The question here is at which biaxial strain in the (001) plane the density of Co3Ni2Si10 (C2/m) reaches 5.21 g/cm³, within 0.01 g/cm³. Calculations with PBEsol in VASP 6.6.1 answer it. Keep in mind that we can only run the calculations at -4.5, -3, -1.5 and 0 %, so the answer has to be one of those settings.

Starting at 0 %, the value is 5.05 g/cm³.

The current result is too low, and stretching a crystal usually lowers its density. Putting those two together, the next setting to try was -3 %. It gave 5.21 g/cm³. Since this is within the tolerance, the search is finished, with two runs in total.